### Which of the crystals of three elements reaches the wanted estimated Vickers hardness

We searched 11 crystals of three elements for one with an estimated Vickers hardness of 5.3 GPa, to within 0.1 GPa. Candidates were calculated one after the other with PET-MAD-S 1.6 in UPET. For each candidate, the bulk modulus is already known from earlier calculations, as listed below.

| candidate | structure | bulk modulus (GPa) |
|---|---|---|
| Al5As2P3 | Imm2 | 74.00 |
| Al2SbAs | R3m | 57.64 |
| Al2GaAs3 | I-4m2 | 66.74 |
| SiGe3Sn2 | Cm | 56.12 |
| AlGa2Sb3 | P3m1 | 49.60 |
| Ga3In2Sb5 | R3m | 44.98 |
| Al7As6P | R3 | 69.56 |
| Si4GeSn3 | P2 | 62.34 |
| InB3P4 | P-43m | 130.07 |
| AlGa2Sb3 | I-4m2 | 49.56 |
| GaIn3As4 | P-43m | 56.88 |

Among crystals of three elements, a higher bulk modulus mostly goes with a higher estimated Vickers hardness, according to earlier results. This guides which candidate to try next.

For the first candidate, Al2GaAs3, the calculation yields an estimated Vickers hardness of 6.0 GPa.

Too high a value calls for a lower bulk modulus. The next candidate is Al2SbAs, at 57.64 GPa, and it gives 4.8 GPa.

A straight line through the last two results puts the target at a bulk modulus of about 61.43 GPa. Of the candidates left, Si4GeSn3 comes nearest (62.34 GPa), and it gives 5.2 GPa.

The search is complete: this is the crystal being looked for.